# Picking out one of the crystals of three elements by its maximum zone-centre phonon frequency without LO shift

Let's find which of 10 crystals of three elements reaches a maximum zone-centre phonon frequency without LO shift of 225 cm⁻¹, within 20 cm⁻¹. The maximum zone-centre phonon frequency without LO shift of each candidate comes from PBEsol in VASP 6.6.1, one at a time. The table gives the mean atomic mass for each candidate, which we have already.

```
candidate                mean atomic mass (u)
Zn2HgS3 (P3m1)                             71
Hf2As2S (P-3m1)                           108
Mg4Te3Se (P3m1)                            70
KVF3 (cubic perovskite)                    29
Co2AuSn (P4/mmm)                          108
Cs2PdBr6 (Fm-3m)                           95
NbCoSb (half-Heusler)                      91
GeSiC2 (R3m)                               31
HfTi3O8 (I-42m)                            38
MgCdS2 (P-4m2)                             50
```

We can lean on what is known for crystals of three elements. There, those with a higher mean atomic mass have mostly shown a lower maximum zone-centre phonon frequency without LO shift, and this guides the choice.

The first candidate is Mg4Te3Se, which gives 301 cm⁻¹.

The result is above the target, so we pick a crystal with a higher mean atomic mass, namely Zn2HgS3 at 71 u, and get 335 cm⁻¹.

The rule of thumb doesn't hold for Zn2HgS3: the result got further from the target, so other things matter besides the mean atomic mass. We're over the target, so the next candidate should have a higher mean atomic mass. NbCoSb has 91 u, and it comes out at 232 cm⁻¹.

That is within the tolerance, so this crystal is the one we were looking for, found after three runs.